### Finding a suitable elastic constant C33 among crystals of space group P4/mmm

Which of 9 crystals of space group P4/mmm has an elastic constant C33 of 61.0 GPa, within 10.0 GPa? The elastic constant C33 was calculated for one candidate at a time with r2SCAN in the unnamed plane-wave code.

The following table lists the mean nearest-neighbour distance of each candidate, taken from earlier calculations.

| candidate | mean nearest-neighbour distance (Å) |
|---|---|
| Ti2AlCu | 2.7245 |
| TaNbW2 | 2.7943 |
| Al4GaCo5 | 2.4474 |
| NiAgIr2 | 2.6607 |
| YAlN2 | 2.2829 |
| Sc2AlCo | 2.7925 |
| Ca2ZrTiO6 | 2.1243 |
| Nb4CN3 | 2.2022 |
| Li2MgBi | 3.0692 |

Among crystals of space group P4/mmm, a larger mean nearest-neighbour distance has in earlier results mostly gone together with a lower elastic constant C33, and the search makes use of this.

The value obtained for NiAgIr2, the starting candidate, is 288.6 GPa. As the result exceeds the target, the search moves to a larger mean nearest-neighbour distance. The next candidate, Li2MgBi (3.0692 Å), yields 62.0 GPa. This crystal meets the target within the tolerance and is the one sought.